### Finding the strain along [001] under uniaxial stress that gives Fe2NiPt (Cmmm) a target mean nearest-neighbour distance

At what strain along [001] under uniaxial stress does the mean nearest-neighbour distance of Fe2NiPt (Cmmm) reach 2.5967 Å, to within 0.0006 Å? This is answered with a series of PET-OMat-S calculations in UPET. The permitted settings are fixed at -3, -2, -1 and 0 %, and no other values can be requested.

We start at 0 %, which gives 2.5981 Å. At this point the result is too high. It is known that stretching a crystal usually moves its atoms apart, so the search moves to -2 %, obtaining 2.5909 Å. Since -2 % and 0 % bracket the target, -1 % is tried next and gives 2.5966 Å. The result is close enough to 2.5967 Å, and the search stops here after three runs. By interpolation, the setting giving exactly 2.5967 Å is about -0.93 %.